Finding the biaxial strain in the (0001) plane that gives Si4GeSnC4 (R3m) the volume per atom we want

Our goal here is a volume per atom of 13.67 Å³ for Si4GeSnC4 (R3m), within 0.02 Å³. We vary the biaxial strain in the (0001) plane and calculate each setting with SevenNet-0 in SevenNet. We can only run calculations at -0.8, 0, +0.8 and +1.6 %, so those are the settings we have to work with.

The first run, at −0.8 %, gives 13.26 Å³. Right now we are too low. Here the physics helps: stretching a crystal usually gives it more volume. That points us to +0.8 %, which gives 13.53 Å³. The linear estimate from the last two runs puts the target at about +1.63 %. So we go to +1.6 %, the nearest setting we have, which gives 13.67 Å³. Close enough: the result sits within the tolerance, so the search ends here.